# Screening of crystals of 5 elements for a given effective electron mass

Which of 14 crystals of 5 elements has an effective electron mass of 0.293 mₑ, within 0.020 mₑ? Effective electron mass is calculated for one candidate at a time with PBE in VASP 6.6.1. The band gap of each candidate is known from earlier calculations:

\begin{tabular}{lr}
\hline
candidate & band gap (eV) \\
\hline
BaSrLi8B4O12 (Cmmm) & 4.073 \\
CsRbSnI4Br2 (Cm) & 0.698 \\
K8Ag2Au2Bi3Sb (Cm) & 0.920 \\
NaLi3Nb2Sb2O12 (R3) & 2.549 \\
Ba2Sr2Zr3HfO12 (P-1) & 3.479 \\
Cs2SnPbICl5 (Pmmm) & 1.229 \\
ScAlGa2In4N8 (C2) & 1.094 \\
AlGa3In2As5P (P1) & 0.297 \\
Na12I2BrClO4 (I4/mmm) & 1.942 \\
Al2Ga4As3P2N (C2) & 0.484 \\
AlGa2In3Cu6O12 (P-31m) & 0.451 \\
Ge8Sn4Te8Se3S (P3m1) & 0.521 \\
YScAlInN4 (Pmm2) & 1.393 \\
BaNa2Sr3Li2H12 (P-4m2) & 1.630 \\
\hline
\end{tabular}

Among crystals of 5 elements, a larger band gap has mostly gone with a larger effective electron mass in earlier results, and the search uses this.

The search starts with YScAlInN4, which gives 0.684 mₑ.

The result exceeds the target. The next choice, AlGa3In2As5P, has a smaller band gap of 0.297 eV and gives 0.024 mₑ.

Linear estimate from the last two results: band gap ≈ 0.744 eV. Nearest remaining candidate: CsRbSnI4Br2 (0.698 eV), result 0.436 mₑ.

A straight line through the last two results puts the target at a band gap of about 0.559 eV. Of the candidates left, Ge8Sn4Te8Se3S comes nearest, at 0.521 eV, and it gives 0.310 mₑ.

The result matches 0.293 mₑ, so this crystal is the one sought. The search ends after four runs.